**Finding a crystal with a specified maximum zone-centre phonon frequency without LO shift among crystals of space group Cm**

Among 11 crystals of space group Cm, we seek one with a maximum zone-centre phonon frequency without LO shift of 308.56 cm⁻¹ within 10.00 cm⁻¹. The calculations use MACE-MPA-0 as implemented in MACE 0.3.16, one candidate at a time. Known values of the mean nearest-neighbour distance, from earlier calculations, are listed for each candidate in the table.

```
candidate     mean nearest-neighbour distance (Å)
GaInBSb3                                    2.520
Al4InBN6                                    1.809
Zr2Hf4P5C                                   2.483
AlIn4As2P3                                  2.523
Zn2CdHgS4                                   2.412
CoNi3Pt2                                    2.567
Ga4SbAs5                                    2.516
Y3TiO6                                      2.112
Ge2Sb2Te3Se2                                2.712
Al2InSb2As                                  2.588
In4Se2SCl                                   2.778
```

Previous results on crystals of space group Cm indicate that the maximum zone-centre phonon frequency without LO shift is mostly lower where the mean nearest-neighbour distance is larger. The search relies on this trend.

The first candidate is Ga4SbAs5. Its maximum zone-centre phonon frequency without LO shift comes out as 249.51 cm⁻¹. The result undershoots. A smaller mean nearest-neighbour distance should help, so we take Zn2CdHgS4 (2.412 Å). It returns 301.93 cm⁻¹. This crystal is therefore the one sought, and the search ends.